# Searching crystals of space group C2/m for a target formation energy

Target: a formation energy of −2.173 eV/atom, within 0.090 eV/atom. Candidates: 12 crystals of space group C2/m. Method: MACE-MPA-0 in MACE 0.3.16, one candidate per run. The mean nearest-neighbour distance of every candidate is known from earlier calculations:

| candidate | mean nearest-neighbour distance (Å) |
|---|---|
| Zr2Ti3N5 | 2.13 |
| Ni5Pt | 2.53 |
| TaW6 | 2.74 |
| In4GeO8 | 2.03 |
| Ta2Co3RhRu2 | 2.67 |
| Co4PtSi10 | 2.32 |
| Mg2SiSn2O8 | 1.93 |
| Sr2ZrHfS4O2 | 2.39 |
| Pb2SeS | 3.04 |
| FeAu3 | 2.78 |
| YAlO3 | 1.98 |
| Ni12Pd2Pt | 2.49 |

In earlier results for crystals of space group C2/m, those with a larger mean nearest-neighbour distance mostly have a higher formation energy. The choice of candidate follows this trend. The search starts with FeAu3, which gives 0.136 eV/atom. A smaller mean nearest-neighbour distance should lower the result, so In4GeO8 (2.03 Å) follows and gives −1.656 eV/atom. Since the result lies above the target, Mg2SiSn2O8 comes next, with a smaller mean nearest-neighbour distance of 1.93 Å. Its value is −2.224 eV/atom. That matches the target of −2.173 eV/atom, so this is the crystal sought. The search ends after three runs.